Among 11 films with (100) faces, we look for one whose ionisation energy lies within 0.10 eV of 5.75 eV. The calculations use Quantum ESPRESSO at the PBEsol level, one candidate at a time.

Each candidate's band gap has already been calculated. The values are summarised in the table below.

```
candidate       crystal structure    film  band gap (eV)
Al2GaN3(100)               Cmc2_1   9.4 Å          2.639
ZnSiN2(100)                Pna2_1  13.1 Å          2.114
LaInO3(100)                  Pnma   8.9 Å          2.139
Sc2GeTe4(100)               I-4m2  11.7 Å          0.434
CdPb3Te4(100)                C2/m  14.6 Å          0.784
SiO2(100)                  rutile  12.6 Å          4.688
TiO2(100)                P4_2/mnm   9.2 Å          2.468
RbGeCl3(100)               P2_1/m   5.5 Å          3.868
NaCuSe(100)                P4/nmm   6.0 Å          0.332
Mg4ZnO5(100)                 C2/m  12.9 Å          0.252
BaSrZr2O6(100)              I-42m   8.7 Å          3.590
```

Among films with (100) faces, a larger band gap has mostly gone with a higher ionisation energy in earlier results. The search uses this to decide which candidate to try.

For the first candidate, TiO2(100), the result is 7.71 eV.

Since the value is too high, Sc2GeTe4(100) is tried next because of its smaller band gap of 0.434 eV. Its result is 4.84 eV.

From the last two results, a linear estimate places the target at about 1.079 eV in band gap. Among those left, CdPb3Te4(100) is nearest, with 0.784 eV, and returns 4.18 eV.

Unexpectedly, CdPb3Te4(100) moves the result away from the target, indicating that more than the band gap is at work. Further candidates are therefore calculated. Since the value is too low, LaInO3(100) is tried next because of its larger band gap of 2.139 eV. Its result is 5.70 eV.

With this result inside the tolerance, the crystal sought has been found.